The task is to find the biaxial strain in its plane that gives NbWTe4 (single layer) a density of states near the Fermi level of 0.273 states/eV per atom, to within 0.008 states/eV per atom. The runs use PBEsol in GPAW 26.7.0. Calculations are available only at the following settings: -1, 0, +1 and +2 %.

Starting at 0 %, the run gives 0.300 states/eV per atom. The value is above the target, but the direction is not yet known, so we try -1 %. This gives 0.268 states/eV per atom. The result is close enough to the target of 0.273 states/eV per atom, and the search stops here. Between the runs, an interpolation places 0.273 states/eV per atom at about -0.84 %.